Calculations with PBEsol, carried out in VASP, are used to find the biaxial strain in the (100) plane at which LaBi3O8 (Cm) has a volume per atom of 15.75 Å³, to within 0.04 Å³. At settings other than 0, +1.5, +3 and +4.5 %, no runs could be done.

At 0 %, the first calculation yields 14.86 Å³. The current result is too low, and stretching a crystal usually gives it more volume. This fixes the side on which the next setting is chosen. At +3 % the calculation gives 15.44 Å³. A straight line through the last two runs reaches the target at about +4.6 %. The nearest available setting is +4.5 %, which gives 15.74 Å³. The result therefore agrees with the target of 15.75 Å³ within the tolerance, and no further run is needed.